Screening crystals that contain lithium for a set formation energy

The task: find, among 11 crystals that contain lithium, a crystal whose formation energy comes within 0.060 eV/atom of −0.714 eV/atom. VASP 6.6.1 computes one candidate after the other with PBEsol.

The table below shows the mean nearest-neighbour distance of every candidate, taken from earlier calculations.

| candidate | structure | mean nearest-neighbour distance (Å) |
|---|---|---|
| RbLiMn3O6 | C2 | 1.99 |
| SrLiGaP2 | I-4m2 | 2.60 |
| LiTlGe | half-Heusler | 2.78 |
| Li2NbOsS6 | R-3 | 2.36 |
| NaLiN2O6 | R-3 | 1.46 |
| Li3BiSe4 | Cmmm | 2.74 |
| BaCaLi2Bi2 | P-3m1 | 3.03 |
| LiInSn2O6 | R3 | 2.06 |
| LiVPO5 | Aem2 | 1.62 |
| LiMg2Au | P-3m1 | 2.78 |
| Li3AgPCl | R3m | 2.36 |

Earlier data on crystals that contain lithium suggest that the mean nearest-neighbour distance and the formation energy rise together: a larger mean nearest-neighbour distance mostly comes with a higher formation energy. The choice of candidates follows this.

The search starts with LiMg2Au. Its formation energy is −0.378 eV/atom. Too high. We turn to SrLiGaP2, whose mean nearest-neighbour distance is smaller at 2.60 Å, and obtain −0.786 eV/atom. A linear estimate from the last two results points to a mean nearest-neighbour distance near 2.63 Å. The closest candidate left is Li3BiSe4, at 2.74 Å, which yields −0.681 eV/atom. This crystal fits the target, and the search finishes after three runs.